Finding the share of Cd replaced by Zn that gives Cd4Te2SeS (Pmm2) the wanted lattice parameter c

For Cd4Te2SeS (Pmm2), the task is to tune the share of Cd replaced by Zn until the lattice parameter c is 6.2835 Å to within 0.0200 Å. The calculations were done with MACE-MPA-0 in MACE. We can only run at 0, 25, 50, 75 and 100 %, which means the closest match among those is the best we can report.

First run: 0 %, giving 6.3689 Å. Since the first run used an extreme setting and its value was too high, the search can only move one way from there. The next run, with 50 %, gave 6.2074 Å. Going by a straight line through the previous two points, the target should be near 26 %. At 25 %, the nearest setting on offer, the result is 6.2890 Å. This one is inside the tolerance, which ends the search.